## Finding the strain along [001] under uniaxial stress that gives CsKHI (P4mm) a desired volume per atom

Using GPAW with LDA, we looked for the strain along [001] under uniaxial stress at which CsKHI (P4mm) attains a volume per atom of 39.0 Å³, accepting results within 0.1 Å³. Runs are available at 0, +1, +2 and +3 % and at no other settings.

The first run, at 0 %, gives 38.8 Å³.

The value so far is too low. Since stretching a crystal usually gives it more volume, the next run moved to +2 %, which gave 39.2 Å³.

A straight line through the last two runs reaches the target at about +1.0 %. The nearest available setting is +1 %, which gives 39.0 Å³.

At +1 % we obtain 39.0 Å³, close enough to 39.0 Å³, and the search ends after three runs.